We want the share of S replaced by Se at which Na2S3 (Cmc2_1) has a volume per atom of 21.488 Å³, with a tolerance of 0.200 Å³. Each run is an r2SCAN calculation in VASP. The available settings are 0, 16.7, 66.7, 83.3 and 100 %. Values between them cannot be run.

Run 1 is at 0 % and gives 21.129 Å³. The result of the first run, made at the edge of the range of settings, was below the target. This leaves settings on one side only. Of these, 16.7 % is run next, with the result 21.572 Å³. This is within the tolerance, so the search ends. An interpolation between the runs places exactly 21.488 Å³ at about 13.5 %.